Task: find the biaxial strain in the (001) plane that gave MnB (Cmcm) a density of states near the Fermi level of 0.416 states/eV per atom, to within 0.004 states/eV per atom. The calculations were done with r2SCAN in VASP. Only 0, +1, +2 and +3 % were open to calculation, so the answer had to be chosen from among these values.

The search started with a run at 0 %, which gave 0.324 states/eV per atom.

With the first run at the end of the available range and its result too low, every remaining candidate lay on one side. We took +1 % next and obtained 0.352 states/eV per atom.

A straight line through the last two runs reached the target at about +3.3 %. The nearest available setting was +3 %, which gave 0.414 states/eV per atom.

With the result inside the tolerance around the target of 0.416 states/eV per atom, the search finished after three runs.